The question is which of 12 crystals of 5 elements comes within 0.10 eV of a band gap of 3.82 eV. Calculations with HSE06 in VASP 6.6.1 check one candidate at a time. All structures were relaxed with PBE before these calculations. The table gives the known mean atomic mass of each candidate.

| candidate | structure | mean atomic mass (u) |
|---|---|---|
| Mg2ZnCd3Se5S | P3m1 | 73 |
| Al3InSb2AsP | Pmm2 | 68 |
| Cs2CdFeGe6N6 | Fm-3m | 60 |
| MgCdHg2Te3S | Pm | 119 |
| Li4MnFe3As4O16 | Pm | 29 |
| CsRbSnBr2Cl4 | I-4m2 | 71 |
| BaSrHfTiO6 | F-43m | 55 |
| Sc2BiSbTe4Se2 | Pm | 109 |
| K2NaLiAu4S4 | Imm2 | 85 |
| ZrHfTiGeO8 | P2 | 43 |
| RbK2Cr2AgO8 | P-3m1 | 36 |
| BaTiSnPbO6 | P4_2/mmc | 61 |

Earlier results on crystals of 5 elements guide the selection. Where the mean atomic mass is higher, the band gap is mostly smaller.

We start with Sc2BiSbTe4Se2. Its band gap comes out as 0.90 eV.

The result stays under the target. The next candidate, BaSrHfTiO6, has a lower mean atomic mass (55 u) and gives 3.84 eV.

That is within the tolerance, so this crystal is the one sought. The search stops here.